Aim: to find the share of As replaced by P at which the formation energy of As3H5O10 (P-1) reaches -1.67 eV/atom, within 0.03 eV/atom. Method: rev-vdW-DF2 calculations in VASP. Only the settings 0, 33.3, 66.7 and 100 % are available for the calculations.

Starting at 0 %, the calculation yields -1.15 eV/atom. The first run used an end setting of the range and its result was too high, so only settings on one side remain. The next is 66.7 %, which gives -1.56 eV/atom. Estimate (straight line through the last two runs): about 85 %. Next run at 100 %, nearest available. Result: -1.69 eV/atom. With this result inside the tolerance, the search is concluded.